Among 11 crystals that contain chlorine, the search looks for a lattice thermal conductivity at 300 K of 3.06 W/(m K), within 0.10 W/(m K). Each candidate is calculated in turn with PBEsol in VASP. The Debye temperature of each candidate, known from earlier calculations:

| candidate | structure | elastic Debye temperature (K) |
|---|---|---|
| Sr2PCl | R-3m | 264.27 |
| K2PdCl4 | P4/mmm | 188.94 |
| Ba2AuClO2 | R-3m | 175.66 |
| Ca3AsCl3 | Pm-3m | 350.07 |
| Na2BrCl | P4/mmm | 253.58 |
| BaCl2 | fluorite | 200.08 |
| Cs2PtCl6 | Fm-3m | 135.35 |
| K2PtCl4 | P4/mmm | 167.33 |
| Cs2GeCl6 | Fm-3m | 144.60 |
| CaClF | P4/nmm | 401.78 |
| SrCl2 | fluorite | 239.32 |

Earlier results show a pattern for crystals that contain chlorine. Those with a higher Debye temperature mostly also have a higher lattice thermal conductivity at 300 K, which guides the next pick.

For Ba2AuClO2, the first candidate, the result is 2.48 W/(m K).

Too low. Next comes BaCl2, with a higher Debye temperature of 200.08 K, giving 3.12 W/(m K).

That matches the target of 3.06 W/(m K), so this is the crystal sought. The search ends after two runs.